**TiSi2C3 (I-4m2): biaxial strain in the (001) plane required for a given band gap**

We look for the biaxial strain in the (001) plane at which TiSi2C3 (I-4m2) has a band gap of 0.871 eV, within 0.002 eV. The runs use PBE in the unnamed code. Admissible settings: -2, -1, 0, +1 and +2 %. No intermediate values can be computed.

Starting at 0 % gives 0.852 eV. Too low, direction unknown. Second run at -1 %: 0.836 eV. From the last two runs, a straight line puts the target near +1.2 %. Taking the closest setting, +1 %, gives 0.865 eV. The step was in the right direction but too small. At +2 %, further along, the value is 0.876 eV. The search ends without a match. The neighbouring settings +1 % and +2 % give results on either side of 0.871 eV, and both lie outside the tolerance. The nearer of the two is +2 % (0.876 eV). Linear interpolation places the target at about +1.5 %.